This search looks for the strain along [100] under uniaxial stress at which the minimum direct gap of AlInP2 (P-4m2) equals 1.643 eV within 0.009 eV. Each run is a WC calculation in FLEUR. The geometries come from a prior relaxation carried out with PBEsol. Only the following settings can be used for a run: -3.6, -2.4, -1.2 and 0 %.

At -1.2 %, the first calculation yields 1.594 eV. That is too low, and one run does not tell me which way to go, so I make a second run at -2.4 %. It gives 1.529 eV. A linear estimate from the last two runs puts the target near -0.3 %, so I run at 0 %, the closest setting available. It gives 1.639 eV. This result is close enough to the target of 1.643 eV, and I end the search after three runs.